I searched for the biaxial strain in the (0001) plane at which the volume per atom of AlGaSbAs (R3m) comes to 25.40 Å³, with a tolerance of 0.08 Å³, running PBE+D3(BJ) in CP2K. My runs are limited to -2, -1, 0, +1 and +2 %, with nothing in between.

First I tried 0 %. That gives 26.20 Å³. The result so far is too high, and stretching a crystal usually gives it more volume. That points to -2 %, and the run there gave 25.41 Å³. That falls inside the tolerance, and the search took two runs in total.